### The maximum zone-centre phonon frequency without LO shift of crystals of space group P-4m2 that contain carbon: looking for a match

Among 12 crystals of space group P-4m2 that contain carbon, the search is for a crystal with a maximum zone-centre phonon frequency without LO shift of 777.23 cm⁻¹, allowing 10.00 cm⁻¹. Each candidate's maximum zone-centre phonon frequency without LO shift is computed in turn with PBEsol in GPAW. For each candidate, the volume per atom is already known from previous calculations:

```
candidate  volume per atom (Å³)
TiSiC2                    11.67
ScZnAlC2                  13.16
ScGaCdC2                  15.44
GePb2C                    24.50
TiVC2                     11.97
SiPbC2                    13.71
SiGe2C                    16.40
HfSiC2                    13.02
GeSn2C                    21.58
Si3C                      14.63
Si2GeC                    15.01
GeSiC2                    11.19
```

For crystals of space group P-4m2 that contain carbon, earlier work suggests a general tendency: where the volume per atom is larger, the maximum zone-centre phonon frequency without LO shift is mostly lower. The search makes use of this. Beginning with Si2GeC, the maximum zone-centre phonon frequency without LO shift is found to be 620.32 cm⁻¹. Since the value is too low, the next candidate should have a smaller volume per atom. GeSiC2, with 11.19 Å³, gives 782.73 cm⁻¹. That matches the target of 777.23 cm⁻¹, so this crystal is the one being looked for.